### Finding the biaxial strain in the (001) plane at which ZrHf2VO8 (Cmmm) reaches a target density

In this protocol the biaxial strain in the (001) plane is varied until the density of ZrHf2VO8 (Cmmm), calculated with vdW-DF in SIESTA, matches 7.28 g/cm³ within 0.02 g/cm³. Only the settings -3.6, -2.4, -1.2 and 0 % are admissible in the runs, which means that the search proceeds over these values alone.

The search opens with a run at 0 %, which gives 6.97 g/cm³. As the current result is too low and stretching a crystal usually lowers its density, the search continues on the side this indicates, with -2.4 %. That run gives 7.18 g/cm³. From a straight line through the last two points, the target should lie at about -3.5 %. The closest setting that can be used is -3.6 %, which yields 7.29 g/cm³. Since this falls inside the tolerance, the search ends, after three runs in total.